Among 14 films with (010) faces, we look for an ionisation energy of 4.25 eV, within 0.10 eV. Calculations with PBEsol in GPAW 26.7.0 handle one candidate at a time. Earlier calculations already give the mean nearest-neighbour distance of each candidate. The table below lists them.

| candidate | crystal structure | film | mean nearest-neighbour distance (Å) |
|---|---|---|---|
| NaLiS2(010) | C2/m | 6.9 Å | 2.389 |
| SnPb2TeSe2(010) | Imm2 | 9.3 Å | 2.937 |
| GaCuTeSe(010) | Cc | 8.2 Å | 2.414 |
| CdPbO2(010) | P2_1/m | 6.0 Å | 2.072 |
| ZrSiN2F2(010) | Fdd2 | 4.9 Å | 1.745 |
| Ge2SnTe3(010) | Cm | 4.2 Å | 2.773 |
| Al2Ga3Sb4As(010) | Cm | 4.3 Å | 2.539 |
| Al5As3P2(010) | Cm | 5.9 Å | 2.381 |
| ZnBeTeS(010) | Cm | 7.7 Å | 2.214 |
| YTaO4(010) | P2/c | 5.4 Å | 1.941 |
| HfTiO4(010) | P2_12_12 | 5.1 Å | 1.863 |
| GeSnO4(010) | P2_1/c | 7.0 Å | 1.896 |
| Hg6Te5Se(010) | Cm | 13.7 Å | 2.729 |
| Pb2O3(010) | Cmcm | 5.5 Å | 2.205 |

Among films with (010) faces, a larger mean nearest-neighbour distance usually goes with a lower ionisation energy. The search uses this as a guide.

The search opens with Hg6Te5Se(010). Its ionisation energy is 4.89 eV. This is above the target. A candidate with a larger mean nearest-neighbour distance should help, and SnPb2TeSe2(010) has one, at 2.937 Å. Its result is 4.28 eV. This crystal is the one the search was looking for.